The question is which of 13 crystals that contain germanium has a minimum direct gap of 1.938 eV, to within 0.100 eV. The minimum direct gap is calculated for one candidate at a time with GPAW at the LDA level. Structural relaxation had been carried out in advance with PBEsol. Each candidate's mean atomic mass is known from the outset and appears in the table that follows.

```
candidate          mean atomic mass (u)
Si3GeO8 (P2/m)                     23.7
Si3Ge (R3m)                        39.2
GeTeO4 (Cmmm)                      44.0
Si3GeO8 (C2)                       23.7
Zr2SiGeO8 (I-4)                    34.3
Hf2GeN4 (Pm)                       69.4
Mg3Zn2GeO6 (P1)                    31.0
Ba2ZrGeO6 (Fm-3m)                  53.5
Si3GeO8 (P-4)                      23.7
Ge3N4 (I-43d)                      39.1
Ge2SnO6 (C222)                     40.0
Si3Ge (R3)                         39.2
HfGeO4 (Cmmm)                      52.5
```

Which candidate to try is decided with reference to crystals that contain germanium, for which earlier work shows that a higher mean atomic mass is mostly accompanied by a smaller minimum direct gap.

The calculation for HfGeO4, the first candidate, yields 1.486 eV.

The value lies below the target, and GeTeO4, whose mean atomic mass of 44.0 u is lower, is tried next. The result is 1.599 eV.

Being too low, the result points towards a lower mean atomic mass. The choice falls on Si3Ge (R3m) (39.2 u), which gives 1.036 eV.

With Si3Ge (R3m), the value has moved in the wrong direction, so factors other than the mean atomic mass must play a part. The search goes on. The next candidate, Zr2SiGeO8, has a lower mean atomic mass, namely 34.3 u, since the last result was too low. Its value is 4.172 eV.

The two most recent results, taken as lying on a straight line, indicate a mean atomic mass of approximately 37.8 u. Ge3N4, with 39.1 u, is closest to this and yields 1.966 eV.

This is the crystal that was sought, and the search ends after five runs.